I looked for the biaxial strain in the (100) plane that brings the band gap of In2Au2S3O3 (C2) to 0.475 eV, within 0.010 eV, using PBEsol in Quantum ESPRESSO 7.5 and trying one setting after another. Runs are possible only at -2, -1, 0, +1 and +2 %, so that is the set of settings to choose from.

The first setting was 0 %, with a result of 0.373 eV.

The value was too low. A single run says nothing about the direction, so the second run went to -2 %, where the result was 0.521 eV.

A straight line through the last two runs reaches the target at about -1.4 %, and the nearest setting available is -1 %, which gave 0.450 eV.

No setting reached the target in the end. -2 % and -1 % are neighbours among the available settings, and 0.475 eV lies between their results, yet neither result falls within the tolerance. The closer of the two is -1 %, with 0.450 eV, and a straight line between them reaches the target at about -1.4 %.